## NbReS4 (single layer): solving for the biaxial strain in its plane at a wanted electron affinity

The aim is the biaxial strain in its plane at which NbReS4 (single layer) has an electron affinity of 4.844 eV (tolerance 0.020 eV). Runs were done with PBE in GPAW 26.7.0. There are no runs outside 0, +0.8, +1.6 and +2.4 %, so intermediate settings cannot be checked.

First run, at 0 %: 4.505 eV. Too low at the extreme setting means the remaining settings are all on one side. The next run uses +0.8 % and returns 4.614 eV. A straight line through the last two runs hits the target at about +2.49 %. The nearest available setting is +2.4 %, which gives 4.838 eV. That is close enough to 4.844 eV to be within the tolerance, so no further runs are needed.